This entry seeks the share of Si replaced by Ge at which Si (diamond) has an effective hole mass of 0.19 mₑ. A deviation of 0.01 mₑ is accepted. The runs use r2SCAN+rVV10 in VASP 6.6.1. Each run must use one of the settings 0, 25, 50, 75 and 100 %.

At 0 % the result is 0.22 mₑ. The opening run used the extreme setting at one end. Its value lay above the target. The remaining candidates all lie on one side of it. Of these, 50 % comes next. It yields 0.16 mₑ.

By a linear estimate, the target lies near 25 %. The next run uses 25 %, which is nearest. It gives 0.19 mₑ. This value counts as a match for the target of 0.19 mₑ. The search ends here.